### Finding the pressure that gives YSc2N3 (Immm) a chosen change in volume per atom

We want to know at which pressure the change in volume per atom of YSc2N3 (Immm) comes to −2.87 %, allowing a deviation of 0.10 %. Calculations with r2SCAN in VASP give the answer. Keep in mind that the settings are fixed in advance. Only 2, 4, 6 and 8 GPa can be used.

As a starting point, we take 2 GPa. The result is −1.01 %. The first run used a setting at one end of the range, and its value came out too high. Only settings on one side remain, so the next run uses 6 GPa. It gives −2.88 %.

Since this is close enough to −2.87 %, the search is complete. Between the runs, an interpolation gives about 5.98 GPa as the point where the value equals −2.87 % exactly.